Among 13 crystals with the cubic perovskite structure I want to find one with a minimum direct gap of 2.227 eV, within 0.200 eV. The minimum direct gap is computed with r2SCAN in VASP for one candidate after another.

What I have to start with is the mean atomic mass of each candidate, listed below.

```
candidate,mean atomic mass (u)
LiZnF3,26
TlPbBr3,130
NaTaO3,50
BaLiF3,40
SrHfO3,63
CsCaCl3,56
KTaO3,54
KPbBr3,97
CsZnCl3,61
GeSiO3,30
LaLuO3,72
CaZrO3,36
RbCdF3,51
```

Earlier results tell me that, for crystals with the cubic perovskite structure, the minimum direct gap mostly goes down when the mean atomic mass goes up. This guides which candidate I try next. My first choice is CsCaCl3, with a result of 6.384 eV. Too high, then. I move to TlPbBr3, whose mean atomic mass is higher at 130 u, and get 1.962 eV. The value falls short, so I look for a lower mean atomic mass and pick KPbBr3, at 97 u. Its result is 2.037 eV. This is close enough to the target of 2.227 eV, so I stop here with this crystal after three runs.